### Tuning the density of states near the Fermi level of Li2CuS2 (P-4m2) through the biaxial strain in the (001) plane

Which biaxial strain in the (001) plane gives Li2CuS2 (P-4m2) a density of states near the Fermi level of 0.49 states/eV per atom? We accept any result within 0.01 states/eV per atom. To find out, we run r2SCAN calculations in GPAW 26.7.0. Before these calculations, the structures were relaxed. The method used for that step was PBE. Only the following settings can be chosen for a run: -3, -1.5, 0, +1.5 and +3 %.

First we try 0 %. We obtain 0.57 states/eV per atom. The target is lower than this. With only one run, the direction is unknown. So we also calculate at +1.5 %, which yields 0.66 states/eV per atom. A straight line through the two latest points crosses the target at roughly -1.3 %. So we go to -1.5 %, the nearest setting. This gives 0.49 states/eV per atom. That is what we wanted. The target of 0.49 states/eV per atom is reached within the tolerance, and the search ends after three runs.